The task was to set the pressure so that Y3Sc4InN8 (Pm) had a mean nearest-neighbour distance of 2.2793 Å, within 0.0009 Å. Calculations with PBE in VASP answered it. The available settings were 0, 1.5, 3 and 6 GPa. No others could be used.

First we tried 0 GPa. That gave 2.2884 Å. Pressure usually brings the atoms closer together. The value so far was too high, so this fixed the side to search. We ran 1.5 GPa and obtained 2.2837 Å. From the last two runs, a straight line gave about 2.9 GPa. We took 3 GPa, the closest available. It gave 2.2791 Å. The target was 2.2793 Å, and this result fell within the tolerance. The search ended.